**RbKY2Cd2As4 (Cm): minimum direct gap against biaxial strain in the (001) plane**

Exercise: at which biaxial strain in the (001) plane does the minimum direct gap of RbKY2Cd2As4 (Cm) reach 0.846 eV, within 0.010 eV? We answer this with PBEsol calculations in GPAW. Consider only -1.5, 0, +1.5 and +3 %, since runs at any other setting are not possible here.

At 0 %, the calculation yields 0.763 eV. The result falls short of the target. With only one run the direction is unknown, so we calculate at -1.5 % as well and obtain 0.845 eV. The tolerance is satisfied, and the search is complete.